At what biaxial strain in the (001) plane does the strain normal to the plane of ZrTiO4 (Pmn2_1) come to 1.59 %, give or take 0.08 %? This search answers the question with rigid-ion Morse calculations run in LAMMPS. Runs are available at -2, -1, +1 and +2 % and at no other settings.

A first calculation at +2 % returns −3.34 %. The value obtained so far is too low. Since a crystal that is stretched in a plane usually gets thinner across it, the next run uses −1 %, which gives 1.64 %. This is within the tolerance, so the search is complete.